Tuning the band gap of In2Ge2O7 (Fd-3m) by share of Ge replaced by Si

At what share of Ge replaced by Si does the band gap of In2Ge2O7 (Fd-3m) equal 1.753 eV to within 0.040 eV? This is determined by PBE calculations in Quantum ESPRESSO. Runs can be performed at 0, 25, 50, 75 and 100 %, and at no other setting.

Run 1: at 0 %, result 1.126 eV. With 50 %, the next run gives 1.405 eV. This setting was chosen because the first run, made at the outermost available setting, gave a value below the target, which leaves settings on one side only. The change was in the correct direction but too small. Continuing to 100 % gives 1.855 eV. Bracket: 50 % to 100 %. Next run at 75 %: 1.647 eV. None of the available settings gives a result within the tolerance of the target value. The results for 75 % and 100 %, which are neighbours, enclose 1.753 eV. The closer one belongs to 100 % and amounts to 1.855 eV. Linear interpolation places the target at about 88 %.